To find which of 12 crystals of space group R3 has a band gap of 4.6 eV within 0.1 eV, calculations with HSE06@PBE in GPAW were carried out candidate by candidate. The crystal structures had previously been relaxed with PBEsol. The candidates are listed below together with their known mean atomic mass.

```
candidate,mean atomic mass (u)
MgZnGe2O6,33.1
Ga5InN6,45.6
Si3Sn,50.7
Al2Se3,58.2
YAlGaInO6,39.6
In2GeSnO6,51.7
Y2GaInO6,45.8
MgZnSn2O6,42.3
LuGa2InO6,52.5
AlIn3S6,56.4
MgZnSi2O6,24.2
GaIn3C6N12,29.7
```

Among crystals of space group R3, a higher mean atomic mass has been found in earlier results to go mostly with a smaller band gap, and the choice of candidates was guided accordingly.

First, LuGa2InO6 was calculated, yielding a band gap of 4.3 eV.

As the value fell short of the target, In2GeSnO6, whose mean atomic mass is lower at 51.7 u, was calculated next and gave 2.2 eV.

Against the rule of thumb, In2GeSnO6 led away from the target. The mean atomic mass is thus not the sole factor, and further candidates were considered. As the value fell short of the target, MgZnGe2O6, whose mean atomic mass is lower at 33.1 u, was calculated next and gave 4.8 eV.

Too high a result led to the choice of a crystal with a higher mean atomic mass, namely YAlGaInO6 (39.6 u), which yielded 4.7 eV.

This crystal was therefore identified as the one sought, after four runs.